The question addressed by these PET-OMat-S calculations in UPET 0.3.1 is at which strain along [001] under uniaxial stress the maximum zone-centre phonon frequency without LO shift of Al2NiRu (P4/mmm) equals 390 cm⁻¹, within a tolerance of 1 cm⁻¹. Only the settings -0.8, 0, +0.8 and +1.6 % were available for the runs.

A first calculation at 0 % returns 379 cm⁻¹.

This is too low, and a single run does not show which direction to go, so a second run is made at -0.8 %. It gives 390 cm⁻¹.

This meets the target of 390 cm⁻¹ within the tolerance, so the search stops after two runs.